Among 11 crystals of space group R3m, we look for one whose minimum optical phonon frequency is 16 cm⁻¹, to within 1 cm⁻¹. Each candidate is calculated separately with revPBE+D3(BJ), using CP2K.

Before starting, it helps to recall the mean nearest-neighbour distance of the candidates, known from earlier calculations:

```
candidate   mean nearest-neighbour distance (Å)
Cd2TeSe                                    2.68
ZnGeN2                                     1.88
SnPbSbP                                    2.64
As2Te2S                                    2.72
In2SbP                                     2.62
GePbAs2                                    2.51
CdHgSeS                                    2.57
Zn2Cd3SeS4                                 2.44
SnPbAsP                                    2.59
SnPbBiP                                    2.67
SiPbAs2                                    2.44
```

To choose among the candidates, we use a trend seen in earlier results for crystals of space group R3m: those with a larger mean nearest-neighbour distance mostly show a lower minimum optical phonon frequency. Our starting candidate is CdHgSeS. Its minimum optical phonon frequency turns out to be 19 cm⁻¹. This is too high, so we turn to a crystal with a larger mean nearest-neighbour distance: SnPbAsP, whose mean nearest-neighbour distance is 2.59 Å. It gives 31 cm⁻¹. With SnPbAsP, the value moved away from the target rather than towards it. The mean nearest-neighbour distance alone does not settle the question, so the search continues. We are above the target, and a crystal with a larger mean nearest-neighbour distance comes next: Cd2TeSe, at 2.68 Å. Its result is 25 cm⁻¹. Since the value is too high, the next candidate should have a larger mean nearest-neighbour distance. We take As2Te2S, with 2.72 Å, which gives 16 cm⁻¹. With this, the target of 16 cm⁻¹ is met, and the search among the crystals ends.